## Which of the crystals of space group P4/mmm has the wanted net spin moment per atom

We have 15 crystals of space group P4/mmm and want one whose net spin moment per atom is 0.29 μB, plus or minus 0.06 μB. One candidate at a time, we calculate it with LDA in VASP 6.6.1. Earlier calculations give us the volume per atom for each candidate. They are collected here:

```
candidate  volume per atom (Å³)
AlCo6Mo                  10.587
TiZnAu6                  16.211
La2ScFeO6                11.687
CoCu3                    10.729
Sr2ZrMnO6                12.268
ScTa2Fe                  16.139
NbAlCo6                  10.817
MnZnTe2                  21.645
Cr2MoO9                  12.011
In2CoNi                  14.293
NdB4C2                    8.862
Mn3CoNi8                 10.255
FeCo2Cu                  10.418
MnFe3                    10.367
SrZrFe2O6                 9.862
```

We can lean on what is known for crystals of space group P4/mmm. There, those with a larger volume per atom have mostly shown a smaller net spin moment per atom, and this guides the choice.

1. So we try Mn3CoNi8 first, and the net spin moment per atom is 0.94 μB.
2. Since that's too high, we look for a larger volume per atom. For In2CoNi the volume per atom is 14.293 Å³, and the result is 0.10 μB.
3. A straight line through the last two results puts the target at a volume per atom of about 13.380 Å³. Of the crystals left, Sr2ZrMnO6 comes nearest with 12.268 Å³, and it gives 0.30 μB.

This result falls within the tolerance, which makes this crystal the one being looked for.